### Finding the biaxial strain in the (110) plane that gives Pt3Sn (Cu3Au type) a chosen maximum zone-centre phonon frequency without LO shift

For Pt3Sn (Cu3Au type) I look for the biaxial strain in the (110) plane at which the maximum zone-centre phonon frequency without LO shift comes to 183.4 cm⁻¹, within 0.6 cm⁻¹, using PBEsol calculations in the unnamed code. My calculations are limited to the following settings: -2.25, -1.5, -0.75 and 0 %.

At 0 % I obtain 175.9 cm⁻¹. My first run used a setting at one end of the range, and the value came out too low. That leaves settings on one side only, so I try −1.5 % next, which gives 183.8 cm⁻¹. That meets the target 183.4 cm⁻¹ within the tolerance, and I stop. Interpolating between the runs, I would expect exactly 183.4 cm⁻¹ at about −1.424 %.